At which biaxial strain in the (001) plane does the minimum direct gap of GaIn2P3 (I-4m2) come to 1.563 eV? We accept results within 0.004 eV. The calculations use G0W0@PBE in VASP. The relaxation of the structures was done beforehand, with PBEsol. The runs are limited to -3, -2, -1 and 0 %.

The first result, at 0 %, is 1.500 eV. The search started at one end of the range, and the result was too low. That leaves only the settings on one side. I chose -2 % for the next run. The result was 1.563 eV. This result is within the tolerance. The search took two runs in total.